Using the unnamed code and PBE+D3(BJ), the minimum direct gap of 11 crystals of space group Pm that contain sulfur is calculated one candidate at a time until a value of 1.30 eV within 0.03 eV is found. Earlier calculations give the formation energy of every candidate, as listed in the following table.

```
candidate     formation energy (eV/atom)
Mo4Se7S                           −0.720
InBi2SbTe4S2                      −0.308
WMo3Se2S6                         −0.914
Zr4Se3S5                          −1.551
Sn4Se3S5                          −0.473
Al8Se5S3                          −0.752
CrMoSO5                           −1.509
Ga8Se5S3                          −0.620
GeSnSe2S2                         −0.322
Bi4SeS5                           −0.473
W2Mo2SeS7                         −0.942
```

For crystals of space group Pm that contain sulfur, earlier results indicate that the minimum direct gap is mostly smaller where the formation energy is higher. Candidates are chosen accordingly.

For W2Mo2SeS7, the first candidate, a minimum direct gap of 1.35 eV is obtained.

A higher formation energy is sought because the last value is too high. The candidate WMo3Se2S6 (−0.914 eV/atom) is taken and gives 1.31 eV.

The target of 1.30 eV is met, so this is the crystal that was looked for.